Crystals that contain tin: search for a crystal with the required Young's modulus

Calculations with r2SCAN in GPAW were run one candidate at a time to find which of 8 crystals that contain tin gives a Young's modulus of 54 GPa within 3 GPa.

The formation energy of each candidate was already known from earlier calculations and is listed below.

```
candidate              formation energy (eV/atom)
KSnAs (P6_3mc)                              −0.50
KSnP (P6_3mc)                               −0.46
Si2GeSn (P-4m2)                              0.12
ZnBeGeSnP4 (I-4)                            −0.28
MgCuSn (half-Heusler)                       −0.19
LiAg2Sn (Heusler)                           −0.19
SnC (zinc blende)                            0.69
KSnSb (P6_3mc)                              −0.43
```

The choice was guided by earlier results for crystals that contain tin, among which a higher formation energy mostly went with a higher Young's modulus. The search started with Si2GeSn, which gave 123 GPa. To bring the value down, a lower formation energy was needed. ZnBeGeSnP4, at −0.28 eV/atom, was calculated and returned 134 GPa. With ZnBeGeSnP4, the value moved away from the target even though the formation energy suggested otherwise. The search continued with this in mind. With the result too high, the search moved to a lower formation energy: KSnAs (−0.50 eV/atom), which gave 47 GPa. A linear estimate from the last two results placed the target near a formation energy of −0.48 eV/atom. The closest remaining candidate, KSnP at −0.46 eV/atom, returned 52 GPa. This crystal matched the requirement, and the search ended after four runs.